### Finding the strain along [110] under uniaxial stress that gives Si6GeSn (P-42m) the wanted volume per atom

The question is at which strain along [110] under uniaxial stress the volume per atom of Si6GeSn (P-42m) reaches 22.781 Å³, within 0.010 Å³. We answer it with PBE calculations in VASP 6.6.1. The set of possible runs is limited to 0, +0.75, +1.5 and +2.25 %.

Our first setting is 0 %, and it gives 22.494 Å³. The current value is too low. It is known that stretching a crystal usually gives it more volume. Following that, the next setting is +0.75 %, with a result of 22.592 Å³. Using a straight line through the two latest runs, we'd expect the target at about +2.20 %. We run the nearest setting, +2.25 %, and get 22.784 Å³. So the result falls within the tolerance, and the search is finished after three runs.